At which strain along [100] under uniaxial stress does the transverse strain of ZrTi3Si8 (Amm2) reach 0.23 %, within 0.04 %? Calculations with PBEsol in the unnamed code answer this. Runs can only be done at -1.5, -0.75, +0.75 and +1.5 %. Nothing in between is available.

The first run, at +0.75 %, gives -0.19 %.

So far the result is too low. It is known that a crystal that is stretched in one direction usually shrinks across it. This points to -1.5 % as the next setting, and it gives 0.41 %.

A straight line through the two latest runs crosses the target at about -0.83 %. The run at -0.75 %, nearest to this, gives 0.20 %.

That is close enough to the target of 0.23 %, so the search stops here after three runs.